We look for the pressure at which Zr3Fe4Sb2 (P-62m) has a mean nearest-neighbour distance of 2.470 Å. A deviation of up to 0.001 Å is accepted. Each run is a PBEsol calculation with GPAW. Runs are only possible at 0, 1.5, 3, 4.5 and 6 GPa.

At 0 GPa, the first calculation gives 2.482 Å.

The search stands at a value that is too high. It is known that pressure usually brings the atoms closer together. Following that, the next setting is 3 GPa. It gives 2.470 Å. The result falls within the tolerance. The search is done, with two runs in total.